Which of 10 crystals of the CsCl type has a volume per atom of 25.45 Å³, within 1.00 Å³? To find out, I calculated the volume per atom for one candidate at a time. I used PBE+D3(BJ) in VASP. Each candidate has a known mean atomic mass. These values are given below.

```
candidate,mean atomic mass (u)
BiS,120.5
TiPd,77.1
TiAl,37.4
TiRu,74.5
YHg,144.7
TiCo,53.4
CsBr,106.4
CsCl,84.2
CsI,129.9
HfPt,186.8
```

Earlier results for crystals of the CsCl type show a trend. Those with a higher mean atomic mass mostly have a larger volume per atom. We use this to guide the choice.

First, TiPd is calculated. The result is 15.33 Å³.

This is too low. The next choice is BiS, which has a higher mean atomic mass of 120.5 u. Its result is 22.26 Å³.

Following a linear estimate, the target should lie at a mean atomic mass of about 140.5 u. No remaining crystal is closer to this than YHg, at 144.7 u. Its result is 24.89 Å³.

This crystal meets the target. No further candidates need to be checked.